The question is at which pressure the density of GeO2 (rutile) reaches 6.042 g/cm³, within 0.010 g/cm³. I answered it with calculations using PBE+D3 in CP2K. Runs were only possible at 0, 2.5, 5, 7.5 and 10 GPa, so the answer is limited to those points.

Starting at 0 GPa, the result is 5.931 g/cm³. The value so far is too low. Since pressure raises the density, the next setting to try is 5 GPa, which gave 6.076 g/cm³. Between 0 GPa and 5 GPa the target is crossed, so 2.5 GPa comes next. That gives 6.005 g/cm³. Neither 2.5 GPa nor 5 GPa gets within tolerance, although 6.042 g/cm³ lies between their results and no setting sits between them. Best of the two is 5 GPa with 6.076 g/cm³. Linear interpolation suggests the target corresponds to about 3.8 GPa.